Goal: a density of 5.616 g/cm³, with a tolerance of 0.100 g/cm³. Candidates: 9 crystals of space group P3m1 that contain sulfur. Method: WC in SIESTA, one crystal per run. Known in advance, the mean atomic mass of each candidate is listed below:

\begin{tabular}{lr}
\hline
candidate & mean atomic mass (u) \\
\hline
MgZnS2 & 38.45 \\
HgPbS2 & 117.98 \\
YAuS2 & 87.50 \\
CuAsS2 & 50.65 \\
MgCdS2 & 50.21 \\
ZnCdSeS & 72.21 \\
NaLiS2 & 23.51 \\
MgZn2Se2S & 57.51 \\
Pb3TeSeS & 143.37 \\
\hline
\end{tabular}

The choice rests on earlier results for crystals of space group P3m1 that contain sulfur. There, the density is mostly higher where the mean atomic mass is higher.

A first run on MgZnS2 returns a density of 2.981 g/cm³.

To bring the value up, the next candidate has a higher mean atomic mass: YAuS2 (87.50 u). It returns 6.163 g/cm³.

Joining the last two results by a straight line points to a mean atomic mass of roughly 79.07 u. ZnCdSeS lies nearest with 72.21 u and yields 5.035 g/cm³.

The search ends without a match. Judging by the results so far and the rule behind the search, the wanted crystal should have a mean atomic mass between 72.21 u and 87.50 u. None of the untried candidates falls in that range. The closest result was that of YAuS2, at 6.163 g/cm³.